# Screening crystals of space group Cmmm for a target longitudinal speed of sound

This search looks for a crystal with a longitudinal speed of sound of 5.8 km/s, within 0.2 km/s, among 11 crystals of space group Cmmm. Each candidate is calculated separately with PBE as implemented in VASP 6.6.1. The table below lists the volume per atom of each candidate, taken from earlier calculations.

```
candidate  volume per atom (Å³)
NbAlO4                   10.572
SiTeO4                   11.241
Sc2GaInN4                11.565
VAlO4                     9.545
ZnAg3                    17.124
TaAl                     16.806
YNbO4                    13.470
VGaO4                    10.265
TaW                      17.042
ZrHf3N4                  11.782
TaAlO4                   10.623
```

For crystals of space group Cmmm, earlier results indicate that the longitudinal speed of sound is mostly lower where the volume per atom is larger. This trend is used to select the next candidate.

The first candidate is Sc2GaInN4, with a calculated longitudinal speed of sound of 7.5 km/s. The result is too high. The next candidate therefore has a larger volume per atom: YNbO4, at 13.470 Å³, which gives 7.3 km/s. This is above the target, so a crystal with a larger volume per atom is taken next: TaAl, with a volume per atom of 16.806 Å³. It gives 4.9 km/s. With a target of 5.8 km/s, the search yields no match after three runs. The results and the guiding rule indicate a volume per atom between 13.470 Å³ and 16.806 Å³ for the wanted crystal, but the untried candidates all lie outside this interval. The result nearest to it was that of TaAl, 4.9 km/s.